**Matching a target effective hole mass among crystals of four elements**

Among 10 crystals of four elements, one with an effective hole mass of 1.69 mₑ, within 0.10 mₑ, was sought. Candidates were calculated one after another with LDA, using CP2K. Values of band gap from earlier calculations were available for all candidates and are given below.

```
candidate           band gap (eV)
Sc2AlInN4 (Pmmm)             0.69
NaSc2FeO6 (R-3)              0.91
ScBiSb2Te6 (R3m)             0.39
Zn6Te3SeS2 (P-4m2)           0.88
Mg4SiSnO8 (F-43m)            3.50
YScAl2O6 (P-3m1)             4.08
Ga6In2TeSe7 (P3m1)           0.36
Al2InAs2P (I-4m2)            1.20
Mg3Zn5Te6Se2 (R3m)           0.78
ScAlB2N4 (Pm)                1.92
```

Among crystals of four elements, a larger band gap had mostly gone with a larger effective hole mass in earlier results. The choice was guided by this. Mg4SiSnO8 was calculated first. Its effective hole mass was 2.96 mₑ. The value lay above the target, so ScAlB2N4, with a smaller band gap (1.92 eV), followed. It gave 1.70 mₑ. ScAlB2N4 met the target with 1.70 mₑ, after two runs.